## Selecting from crystals of space group Pmm2 by maximum zone-centre phonon frequency without LO shift

The workflow calculates the maximum zone-centre phonon frequency without LO shift of 12 crystals of space group Pmm2, one at a time. It stops when a result lies within 20.0 cm⁻¹ of 577.5 cm⁻¹. The calculations use SevenNet-0 in SevenNet 0.13.0.

The table below gives the known mean atomic mass of each candidate.

| candidate | mean atomic mass (u) |
|---|---|
| TiNbCo2 | 65 |
| RbLiTa2O6 | 55 |
| Zn2Hg2Te3Se | 124 |
| KScTi2O6 | 28 |
| ZrMoN2 | 54 |
| AlGa3Sb2P2 | 68 |
| AgPtMo2 | 124 |
| TiRuPb2O6 | 66 |
| CoNi2Pt | 93 |
| NaLaZr2O6 | 44 |
| TaNbP2 | 84 |
| CuIrWMo | 134 |

Among crystals of space group Pmm2, a higher mean atomic mass mostly goes with a lower maximum zone-centre phonon frequency without LO shift. The search uses this to choose the next candidate. The search begins with TaNbP2, which gives a maximum zone-centre phonon frequency without LO shift of 321.4 cm⁻¹. The value is too low. NaLaZr2O6 is calculated next, because its mean atomic mass of 44 u is lower. The result is 738.4 cm⁻¹. From the two latest results, a linear estimate puts the target at a mean atomic mass of 59 u. The next candidate is RbLiTa2O6, whose mean atomic mass is 55 u. The calculation gives 804.1 cm⁻¹. For RbLiTa2O6, the value went the wrong way. The mean atomic mass alone does not determine the result. The search goes on. Since the value is too high, the next crystal needs a higher mean atomic mass. TiRuPb2O6 has a mean atomic mass of 66 u. Its calculated value is 574.9 cm⁻¹. The sought crystal has been found. No further candidates are checked.